### Electron affinity of SnO (P4/nmm) as a function of number of layers

At which number of layers does the electron affinity of SnO (P4/nmm) reach 2.48 eV, within 0.08 eV? LDA calculations in SIESTA are used to find out. The accessible settings are limited to 1, 2, 3 and 4 layers.

The search begins at 3 layers, with a result of 4.03 eV.

This is too high, and one run does not show which way to go. A second run at 1 layer gives 2.48 eV.

That matches the target of 2.48 eV within the tolerance, and the search stops here.